**Searching crystals of space group C2/m for a target maximum zone-centre phonon frequency without LO shift**

Using SevenNet-l3i5 in SevenNet 0.13.0, we calculate the maximum zone-centre phonon frequency without LO shift of 12 crystals of space group C2/m one at a time until we find one that reaches 375.53 cm⁻¹ within 20.00 cm⁻¹. Before starting, we list the volume per atom of each candidate, which is known from earlier calculations.

\begin{tabular}{lr}
\hline
candidate & volume per atom (Å³) \\
\hline
Li5SbO5 & 10.1 \\
ZnAl4SnO8 & 10.9 \\
Sr2RuBiO6 & 14.7 \\
NbWSi2Ge2 & 15.0 \\
TaW3Si6Ge2 & 14.4 \\
TaGa6W & 15.5 \\
HfSi3Se8 & 22.7 \\
Zr6P5C & 17.6 \\
TlAu7O4 & 19.0 \\
Sr2AgAuO4 & 16.3 \\
Tl6Br5Cl & 32.8 \\
AlIn3Cu4O8 & 13.2 \\
\hline
\end{tabular}

Earlier results for crystals of space group C2/m show that those with a larger volume per atom mostly have a lower maximum zone-centre phonon frequency without LO shift, and this guides our choice among the candidates.

We start with ZnAl4SnO8, whose maximum zone-centre phonon frequency without LO shift comes out as 649.91 cm⁻¹. Since the result is too high, TlAu7O4 comes next. Its volume per atom of 19.0 Å³ is larger. The calculation gives 598.17 cm⁻¹. This is too high, so a crystal with a larger volume per atom is chosen next: HfSi3Se8, with a volume per atom of 22.7 Å³. It gives 363.53 cm⁻¹. With this result inside the tolerance, we have found the crystal we were looking for.